Calculations with PBEsol in the unnamed plane-wave code, one candidate at a time, should find which of 10 crystals of three elements has an elastic constant C33 of 487 GPa within 20 GPa.

The table below lists the mean nearest-neighbour distance of every candidate, taken from earlier calculations.

| candidate | structure | mean nearest-neighbour distance (Å) |
|---|---|---|
| La6MgAl | P4/mmm | 3.46 |
| HfZn2Al | P4/mmm | 2.81 |
| Ni5GeAs | P4/mmm | 2.37 |
| TaAl2Rh | P4/mmm | 2.75 |
| Al2RuMo5 | P-4m2 | 2.51 |
| NbAlRu2 | P4/mmm | 2.64 |
| Ti4CN3 | I4/mmm | 2.10 |
| Al2CuPt | P4/mmm | 2.62 |
| Mg3Te2Se | P3m1 | 2.68 |
| YAuO2 | R-3m | 2.07 |

Earlier results for crystals of three elements show that those with a larger mean nearest-neighbour distance mostly have a lower elastic constant C33, and this guides the choice of the next candidate. The first candidate, La6MgAl, gives 59 GPa. Since the value is too low, we choose Al2RuMo5, with a smaller mean nearest-neighbour distance of 2.51 Å. The calculation gives 476 GPa. The crystal thus fulfils the condition, and the search ends after two runs.